### Searching crystals that contain hafnium for a target volume per atom

Among 15 crystals that contain hafnium, we are looking for a volume per atom of 10.32 Å³, within 0.20 Å³, calculating one candidate after another with LDA in the unnamed plane-wave code. Below is the mean atomic mass for every candidate, known before the search starts.

```
candidate	mean atomic mass (u)
HfVNi4 (Pmmn)	77
BaSrHf2O6 (R3m)	68
MgHfAl2O6 (R32)	35
Hf4W3MoSi8 (Pm)	99
HfSiGe2O8 (Cmm2)	40
HfTaV4N6 (P3m1)	54
Zr3HfO8 (P-4m2)	48
HfSi2GeSn2N8 (Pm)	47
BaHfAl2O6 (R32)	47
Zr3Hf3C2N2 (Pm)	86
HfSi5N8 (I-4)	31
Hf2Zn (I4/mmm)	141
Zr3HfO8 (P4/mmm)	48
Hf3Ni2Si3 (Cmcm)	92
HfWN2 (P-6m2)	98
```

We lean on earlier results for crystals that contain hafnium, in which a higher mean atomic mass mostly goes together with a larger volume per atom.

First up is HfSi2GeSn2N8, with a volume per atom of 13.33 Å³. The result is above the target, so the next pick has a lower mean atomic mass. That is HfSi5N8, with 31 u, and it gives 10.25 Å³. This is the one we were looking for, found after two runs.